**Adjusting strain along [0001] under uniaxial stress to reach a target minimum direct gap in Ga3InSe3S (P3m1)**

This section finds the strain along [0001] under uniaxial stress at which the minimum direct gap of Ga3InSe3S (P3m1) comes to 1.332 eV, within 0.005 eV, using calculations with r2SCAN+rVV10 in the unnamed plane-wave code. Calculations are available only at 0, +0.5, +1 and +1.5 %.

Starting at +1.5 %, the result is 1.430 eV. At the first setting, which lies at the edge of the range, the value was too high. The search continues on the only side left, with +0.5 %, and the result is 1.363 eV. A straight line through the last two runs reaches the target at about +0.04 %. The nearest available setting is 0 %, which gives 1.329 eV. This meets the target of 1.332 eV within the tolerance, which ends the search.